## Selection by minimum direct gap among films that contain beryllium

The search concerns which of 10 films that contain beryllium has a minimum direct gap of 4.082 eV to within 0.090 eV. Candidates are evaluated one by one using PBEsol in GPAW. The following table lists the candidates together with their mean nearest-neighbour distance, taken from earlier calculations.

| candidate | crystal structure | film | mean nearest-neighbour distance (Å) |
|---|---|---|---|
| Be3Si3AsP5(11-20) | – | 11 Å, As at the surface | 2.16 |
| BeS(10-10) | wurtzite | 8.9 Å | 2.04 |
| Mg4Be2Ge3(111) | – | 11 Å, Be at the surface | 2.68 |
| Zn2BeSeS2(010) | Imm2 | 22.2 Å | 2.19 |
| BeCd4Te3Se2(010) | Cm | 4.3 Å | 2.48 |
| K2Be2AsP(11-20) | P-6m2 | 3.8 Å | 2.39 |
| Mg3BeSi2(111) | – | 15 Å, Be at the surface | 2.68 |
| Be3Si3SbP5(11-20) | – | 11 Å, Sb at the surface | 2.17 |
| BeSe(110) | zinc blende | 9.1 Å | 2.19 |
| Zn2BeS3(11-20) | P3m1 | 7.3 Å | 2.16 |

Earlier results for films that contain beryllium show that a larger mean nearest-neighbour distance mostly goes with a smaller minimum direct gap, and this trend is used to guide the choice of candidates.

Calculation of the first candidate, Mg4Be2Ge3(111), gives 0.643 eV. Since this result is too low, a crystal with a smaller mean nearest-neighbour distance is selected next: BeS(10-10), with 2.04 Å, which gives 4.073 eV. This crystal is therefore the one sought, and the search was ended after two runs.